A crystal with a target band gap among crystals of space group R-3

Here 12 crystals of space group R-3 are screened for a band gap of 4.0 eV, within 0.2 eV. The band gap of each candidate is computed separately with LDA in FLEUR. Structural relaxation preceded these calculations and was done with PBEsol. The mean atomic mass of each candidate is already known and listed below.

```
candidate   mean atomic mass (u)
Zr3CN                       59.9
La2TiZnO6                   48.7
Zr3Hf3C2N2                  86.1
SiGe3O8                     31.2
LuGaO3                      58.5
MgSnO3                      38.2
MgGeO3                      29.0
ZnPtF6                      46.8
MgSiO3                      20.1
Sr2TaBiO6                   66.1
AlGaO3                      28.9
La2ZrZnO6                   53.0
```

Among crystals of space group R-3, a higher mean atomic mass mostly goes with a smaller band gap, as earlier results show. The search uses this to choose the next candidate.

The first candidate is Zr3CN. Its band gap comes out as 0.0 eV.

Being below the target, this calls for a candidate with a lower mean atomic mass. AlGaO3, at 28.9 u, gives 4.0 eV.

This crystal is therefore the one that was sought.